Search over biaxial strain in the (001) plane for a target band gap in MnBr2 (R-3m)

To find the biaxial strain in the (001) plane at which the band gap of MnBr2 (R-3m) comes to 2.75 eV within 0.01 eV, we ran r2SCAN+rVV10 calculations in VASP 6.6.1. Only the settings -0.8, 0, +0.8 and +1.6 % were available for the runs.

The search began at +1.6 %. The result was 2.88 eV. After the first run at the end of the range gave too high a value, the only settings left were on one side of it. We ran 0 % next. The result was 2.80 eV.

The last two runs, joined by a straight line, pointed to about -1.00 %. The next run was at -0.8 %, the nearest available setting, and gave 2.75 eV. That result met the target of 2.75 eV, and no further runs were made.